Searching crystals that contain barium for a target mean nearest-neighbour distance

Among 9 crystals that contain barium, we look for a mean nearest-neighbour distance of 2.18 Å, within 0.03 Å. One candidate at a time, MACE-MPA-0 calculations in MACE 0.3.16 give the mean nearest-neighbour distance.

The following table gives the mean atomic mass, known in advance, for each candidate.

| candidate | mean atomic mass (u) |
|---|---|
| BaSr2Zr2SnO9 (Cmmm) | 51 |
| Ba2WTeO8 (I-4) | 60 |
| Ba3AlAs3 (Cmce) | 95 |
| Ba2HfTe4 (I4/mmm) | 138 |
| BaSiO3 (cubic perovskite) | 43 |
| BaPtGe (P-6m2) | 135 |
| Ba2CdN2 (I4/mmm) | 83 |
| BaO (NiAs type) | 77 |
| Ba3HfSn2O9 (P4/mmm) | 65 |

Among crystals that contain barium, a higher mean atomic mass mostly goes with a larger mean nearest-neighbour distance, according to earlier results. This guides which candidate we try. We start with Ba2CdN2, which gives 2.33 Å. Since the value is too high, we try Ba3HfSn2O9, which has a lower mean atomic mass (65 u). It gives 2.26 Å. From the last two points, a straight line gave about 44 u for the mean atomic mass at the target. BaSiO3, with 43 u, was nearest among those left and gave 2.08 Å. Fitting a straight line to the last two results gives about 55 u for the mean atomic mass. The closest candidate left is BaSr2Zr2SnO9 (51 u), which yields 2.25 Å. After four runs, no remaining candidate has a mean atomic mass between 43 u and 51 u, which is where the results and the search rule put the wanted crystal. The closest result comes from BaSr2Zr2SnO9, with 2.25 Å.